# Search for a prescribed lattice thermal conductivity at 300 K among crystals with the zinc-blende structure

Among 9 crystals with the zinc-blende structure, we seek one with a lattice thermal conductivity at 300 K of 14.80 W/(m K) ± 3.00 W/(m K), computing candidates in turn with r2SCAN using VASP.

Each candidate's Debye temperature, taken from earlier calculations, is listed in the table.

| candidate | elastic Debye temperature (K) |
|---|---|
| BeSe | 464.8 |
| InP | 305.8 |
| BAs | 700.5 |
| CdS | 215.9 |
| HgTe | 136.7 |
| InSb | 203.6 |
| ZnS | 356.4 |
| InAs | 247.8 |
| MgTe | 198.2 |

Earlier results show that crystals with the zinc-blende structure with a higher Debye temperature mostly have a higher lattice thermal conductivity at 300 K. The selection follows this trend.

First, InP is calculated: 78.07 W/(m K).

Since the value lies above the target, we turn to InAs, whose Debye temperature is lower at 247.8 K. It gives 27.14 W/(m K).

Joining the last two results by a straight line gives a Debye temperature of about 233.7 K for the target. CdS, with 215.9 K, is nearest and gives 16.27 W/(m K).

This crystal fulfils the requirement, and the search is complete after three runs.